Which of these 10 crystals of space group Pmm2 has a volume per atom of 17.6 Å³, within 0.6 Å³? We calculate the volume per atom one candidate at a time with PET-MAD-S 1.6+D3(BJ) in UPET 0.3.1. For guidance we have the mean atomic mass of all candidates, as follows:

```
candidate    mean atomic mass (u)
AlB3N4                      14.43
B4As3N                      35.25
B4P3N                       18.77
AlGa3Sb4                    90.40
AlIn3SbAsP2                 78.76
Zn3HgSe2S2                  77.35
TaReMo2S8                   67.96
Ca2MgCdF8                   30.74
YAl2InN4                    39.21
B4Sb3N                      52.82
```

In earlier results for crystals of space group Pmm2, those with a higher mean atomic mass have tended to show a larger volume per atom, and we use that to choose the next candidate. Starting with Ca2MgCdF8, we get a volume per atom of 12.3 Å³. To bring the value up to the target, we chose a crystal with a higher mean atomic mass, namely B4Sb3N at 52.82 u. The result is 14.6 Å³. Going by a linear estimate from the last two results, the target lies at a mean atomic mass of about 81.62 u. The best match left is AlIn3SbAsP2 at 78.76 u, giving 26.5 Å³. A straight line through the last two results puts the target at a mean atomic mass of about 59.36 u. Of the candidates left, TaReMo2S8 comes closest, with 67.96 u, and it gives 18.0 Å³. That matches the target of 17.6 Å³, so this crystal is our answer and the search is done.